**Screening crystals that contain copper for a target density**

We look among 9 crystals that contain copper for one with a density of 5.44 g/cm³, within 0.20 g/cm³. Each candidate is calculated separately with rev-vdW-DF2 in CP2K. As a guide we use the mean atomic mass, known for all candidates and listed below.

```json
[
  {"candidate": "ZnCu2SnTeSe2S (P1)", "mean atomic mass (u)": 79},
  {"candidate": "Cs2YCuCl6 (Fm-3m)", "mean atomic mass (u)": 63},
  {"candidate": "ScHfCu2 (P4/mmm)", "mean atomic mass (u)": 88},
  {"candidate": "CuBS2 (I-42d)", "mean atomic mass (u)": 35},
  {"candidate": "CuAgSnBi (P3m1)", "mean atomic mass (u)": 125},
  {"candidate": "GaCuCl4 (Cmmm)", "mean atomic mass (u)": 46},
  {"candidate": "Cs2AlCuCl6 (Fm-3m)", "mean atomic mass (u)": 57},
  {"candidate": "ZrCu (Cmcm)", "mean atomic mass (u)": 77},
  {"candidate": "CuSnO2 (P4mm)", "mean atomic mass (u)": 54}
]
```

Previous results for crystals that contain copper indicate that the density is mostly higher when the mean atomic mass is higher. That helps us choose among the candidates.

The first calculation, for ZrCu, gives 7.33 g/cm³. That is too high, so the next candidate has a lower mean atomic mass: CuSnO2, with 54 u. It gives 5.53 g/cm³. The search ends here, since this is the crystal we wanted.